The question is at which biaxial strain in the (0001) plane the band gap of AlN (wurtzite) reaches 4.10 eV, within 0.06 eV. Calculations with r2SCAN in VASP 6.6.1 answer it. Only the settings 0, +1.5, +3 and +4.5 % are available for runs.

At 0 %, the first run gives 4.93 eV.
Run 1 used the outermost setting. The value was above the target. Settings past this end do not exist. The search therefore continues inward with +1.5 %. This run gives 4.61 eV.
By a straight line through the last two points, the target lies near +3.9 %. +4.5 % is the nearest setting available. It yields 3.99 eV.
The results at +1.5 % and +4.5 % enclose the target. So +3 %, which lies between them, is tried next. It gives 4.29 eV.
Between +3 % and +4.5 % there is no further setting. Their results enclose the target of 4.10 eV. Each result is outside the tolerance. The nearest is +4.5 %. It gives 3.99 eV. The target would be reached at about +4.0 % on a straight line.